Which of 8 crystals that contain phosphorus reaches a maximum zone-centre phonon frequency without LO shift of 178.5 cm⁻¹, within 10.0 cm⁻¹? We answer by computing candidates in turn with PBE in VASP 6.6.1. The table gives the mean nearest-neighbour distance of the candidates, taken from earlier calculations.

```json
[
  {"candidate": "Mo2AsP (Pmc2_1)", "mean nearest-neighbour distance (Å)": 2.49},
  {"candidate": "Al4GaAsP4 (Cm)", "mean nearest-neighbour distance (Å)": 2.39},
  {"candidate": "Ga2SbAs2P (Imm2)", "mean nearest-neighbour distance (Å)": 2.49},
  {"candidate": "Al3PN2 (Cmc2_1)", "mean nearest-neighbour distance (Å)": 1.99},
  {"candidate": "YPbPSe (P4/mmm)", "mean nearest-neighbour distance (Å)": 2.96},
  {"candidate": "AlGa2AsP2 (Imm2)", "mean nearest-neighbour distance (Å)": 2.41},
  {"candidate": "Mg4PI5 (P-62m)", "mean nearest-neighbour distance (Å)": 2.69},
  {"candidate": "GaBPN (P3m1)", "mean nearest-neighbour distance (Å)": 1.79}
]
```

In earlier results for crystals that contain phosphorus, a larger mean nearest-neighbour distance usually accompanies a lower maximum zone-centre phonon frequency without LO shift. Candidates are chosen with this in mind. The search begins with Ga2SbAs2P. Its maximum zone-centre phonon frequency without LO shift is 292.7 cm⁻¹. This exceeds the target. The next candidate has a larger mean nearest-neighbour distance. We choose Mg4PI5, with 2.69 Å, which yields 374.3 cm⁻¹. The result for Mg4PI5 moved away from the target, against the rule of thumb. The mean nearest-neighbour distance is therefore not the only factor. The search continues. Since the value is above the target, we try YPbPSe, with a larger mean nearest-neighbour distance of 2.96 Å. This gives 177.2 cm⁻¹. This lies within the tolerance, so this crystal is the one looked for.